Calculations with PBE in CP2K 2026.2 serve to locate the biaxial strain in the (001) plane at which AlGaO3 (Cm) reaches a minimum direct gap of 3.17 eV, within 0.02 eV. The crystal structures had been relaxed with PBEsol before these calculations. Runs are possible at 0, +0.75, +1.5 and +2.25 % only, so the answer has to be one of these settings.

The first run, at 0 %, gives 3.38 eV.

With the first setting already at the limit of the range and its result too high, every remaining candidate lies on one side. Next in line is +0.75 %, with a result of 3.27 eV.

Drawing a straight line through the last two results puts the target at about +1.43 %. Of the available settings, +1.5 % is nearest, and it gives 3.16 eV.

That result lies close enough to 3.17 eV, so no further run is needed.

Below, the runs are collected in the order in which they were performed.

| strain (%) | minimum direct gap (eV) |
|---|---|
| 0 | 3.38 |
| 0.75 | 3.27 |
| 1.5 | 3.16 |